## The biaxial strain in the (001) plane required for a prescribed volume per atom in ZrHf4CN4 (Imm2)

Using VASP at the PBEsol level, I search for the biaxial strain in the (001) plane that brings the volume per atom of ZrHf4CN4 (Imm2) to 11.372 Å³, with a tolerance of 0.020 Å³. For this question I was limited to -2.4, -1.6, -0.8 and 0 %.

My first run, at 0 %, gives 11.605 Å³. At this point my result was too high. It is known that stretching a crystal usually gives it more volume, so the next setting I chose was −1.6 %, and it yielded 11.358 Å³. This matches the target of 11.372 Å³ within the tolerance, so I stopped the search after two runs.